For Zr6NiGe2 (P-62m), the share of Zr replaced by Ta giving a Young's modulus of 176 GPa within 2 GPa is located by calculations with PET-OMat-S in UPET. Calculations are available only at the following settings: 33.3, 50, 83.3 and 100 %.

A first calculation at 50 % gives 186 GPa. The value is too high. One run does not indicate the direction, so a second run follows at 33.3 %, giving 176 GPa. The result agrees with the target of 176 GPa within the tolerance, so no further runs were made.